For AlGa2InAs4 (Pm), the strain along [010] under uniaxial stress is sought at which the volume per atom equals 24.29 Å³ to within 0.01 Å³. The volume per atom is calculated with PBEsol using VASP 6.6.1. Calculations could be carried out only at the following settings: 0, +0.8, +1.6 and +2.4 %.

The initial run at 0 % returned 24.01 Å³. Given that stretching a crystal usually gives it more volume, a value that is too low indicates on which side the next setting should lie. Accordingly, +0.8 % was chosen and gave 24.11 Å³. A straight line through the last two runs reaches the target at about +2.24 %. The nearest available setting, +2.4 %, gave 24.29 Å³. The target is thus met within the tolerance, and the search concludes.